The lattice parameter b of LaYAl2O6 (Imm2) should come to 7.457 Å, within 0.007 Å. The question is which pressure achieves this, and LAK calculations in VASP settle it. Runs were possible at a fixed set of values, namely 0, 3, 6, 9 and 12 GPa.

At 0 GPa, the first calculation yields 7.540 Å.

The value stands too high at this point. Because pressure usually shortens the lattice parameters, the right move is clear. The search goes to 6 GPa. There it finds 7.461 Å. The value falls within the tolerance. With two runs, the search is complete.